# A worked example: screening films that contain magnesium by surface energy

Our goal is a crystal with a surface energy of 0.968 J/m², within 0.040 J/m², chosen from 13 films that contain magnesium. The calculations use PET-OMAD-S in UPET, and we run them for one candidate at a time. Here are the candidates together with their mean nearest-neighbour distances, taken from earlier calculations.

| candidate | crystal structure | film | mean nearest-neighbour distance (Å) |
|---|---|---|---|
| Mg2Si(110) | antifluorite | 11.2 Å | 2.7085 |
| MgZn2O3(11-20) | P3m1 | 4.8 Å | 1.8894 |
| MgSe(110) | zinc blende | 16.8 Å | 2.5399 |
| MgO(001) | rock salt | 12.6 Å | 2.1037 |
| MgS2(11-20) | R-3m | 3.9 Å | 2.2030 |
| Mg4CdAg5(110) | P4/mmm | 7.1 Å | 2.8021 |
| MgGeO3(001) | C2/m | 17.2 Å | 1.7985 |
| Mg2SeS(100) | Pmmn | 3.8 Å | 2.4103 |
| MgSnAs2(11-20) | R3m | 6.5 Å | 2.5561 |
| Mg3Sn(0001) | P6_3/mmc | 5.2 Å | 3.1111 |
| MgHg2Te2S(11-20) | P3m1 | 4.5 Å | 2.5790 |
| SrMgSe2(110) | P4/mmm | 11.8 Å | 2.7906 |
| MgS(001) | rock salt | 15.7 Å | 2.5570 |

Earlier results for films that contain magnesium show that those with a larger mean nearest-neighbour distance mostly have a lower surface energy. We can use this to guide our choice among the candidates.

First we take MgSe(110), for which the surface energy is 0.478 J/m².

Too low. So the next pick has a smaller mean nearest-neighbour distance. MgO(001), with 2.1037 Å, gives 0.963 J/m².

Because this result is within the tolerance, this crystal is the one we were looking for.